Tuning the mean nearest-neighbour distance of AlGaInSb3 (P3m1) by biaxial strain in the (0001) plane

At which biaxial strain in the (0001) plane does the mean nearest-neighbour distance of AlGaInSb3 (P3m1) come to 2.717 Å, within 0.001 Å? I used PBE calculations in GPAW to find out. My runs can be set up at 0, +0.5, +1 and +1.5 % and nowhere else.

I started at 0 %, which gives 2.714 Å. So far the value is too low. Since stretching a crystal usually moves its atoms apart, I moved to +1 %, which gives 2.721 Å. Taking the last two runs and joining them by a straight line gives about +0.43 % for the target. Running +0.5 %, the closest available, gives 2.717 Å. This is within the tolerance, so I ended the search here.

For reference, I give every run in the table below, in the order of calculation.

| strain (%) | mean nearest-neighbour distance (Å) |
|---|---|
| 0 | 2.714 |
| 1 | 2.721 |
| 0.5 | 2.717 |